On the strain along [111] under uniaxial stress required for a prescribed mean nearest-neighbour distance of ScIn3 (Cu3Au type)

This section determines the strain along [111] under uniaxial stress at which the mean nearest-neighbour distance of ScIn3 (Cu3Au type) equals 3.11 Å to within 0.01 Å, using PBEsol calculations in VASP. Only the settings -3.6, -2.4, -1.2 and 0 % are accessible to the calculations.

The initial run is made at −3.6 % and yields 3.09 Å. The current value is too low. It is known that stretching a crystal usually moves its atoms apart. The search therefore moves to −1.2 %, which yields 3.13 Å. Linear estimation from the last two results places the target near −2.4 %. The closest setting available is −2.4 %, where the value is 3.11 Å. The result is within the tolerance, so the search is complete after three runs.